The aim is to find the biaxial strain in the (100) plane that brings the mean nearest-neighbour distance of Cu3Pt (C2/m) to 2.5509 Å within 0.0020 Å. We calculate this with r2SCAN in GPAW 26.7.0. We compute this quantity only at -2.25, -1.5, -0.75 and 0 %.

We start at 0 % and obtain 2.5630 Å. So far the value is too high. The known trend that stretching a crystal usually moves its atoms apart points toward -1.5 %, and the run there produces 2.5401 Å. A linear estimate from the last two runs puts the target near -0.79 %, so we run at -0.75 %, the closest available setting, and obtain 2.5519 Å. The run at -0.75 % gives 2.5519 Å and meets the target of 2.5509 Å, after three runs in total.